Using Quantum ESPRESSO 7.5 with HSE06, the workflow calculates the electron affinity of 11 films with (001) faces one by one until it finds a value of 1.226 eV, within 0.100 eV. The structures used here were relaxed beforehand with PBEsol, a separate method from the one used for the properties.

The table below lists the band gap of each candidate, as known from earlier calculations.

| candidate | crystal structure | film | band gap (eV) |
|---|---|---|---|
| CaS(001) | rock salt | 14.1 Å | 3.45 |
| NaSi2(001) | P4_132 | 6.4 Å | 0.59 |
| RbBr(001) | rock salt | 6.8 Å | 5.34 |
| CsCl(001) | rock salt | 6.9 Å | 5.78 |
| Cu4Ag2S3(001) | – | 8 Å, Ag at the surface | 1.58 |
| Cu4Au2S3(001) | – | 8 Å, Au at the surface | 1.91 |
| TiO2(001) | – | 7 Å, Ti at the surface | 3.09 |
| RbCl(001) | rock salt | 13.1 Å | 5.99 |
| CsBr(001) | rock salt | 3.6 Å | 5.09 |
| Li2Cu4S3(001) | – | 8 Å, Li at the surface | 1.59 |
| Ti3S2O4(001) | – | 7 Å, S at the surface | 2.03 |

Since, among films with (001) faces, the electron affinity has mostly been smaller where the band gap is larger, the workflow takes this into account when choosing the next candidate.

1. The first candidate is Cu4Au2S3(001), whose electron affinity comes out as 3.204 eV.
2. This is too high, so the next candidate should have a larger band gap. The choice is CsBr(001), whose band gap is 5.09 eV, and it gives 1.166 eV.

With this value the crystal meets the requirement, and no further candidates need to be calculated.